The task was to set the biaxial strain in the (110) plane so that ZnCu (CsCl type) had a density of 8.58 g/cm³, within 0.02 g/cm³. Calculations with PBE in VASP answered it. We could run the calculations at -3.6, -2.4, -1.2 and 0 % and at no other settings.

We started at 0 %. The result was 8.19 g/cm³.

The current value was too low. The next step followed from the fact that stretching a crystal usually lowers its density. We chose -1.2 %. It gave 8.31 g/cm³.

A linear estimate put the target at about -3.9 %. The next run used -3.6 %, the nearest setting. Result: 8.59 g/cm³.

The target was 8.58 g/cm³, and this result fell within the tolerance. The search ended.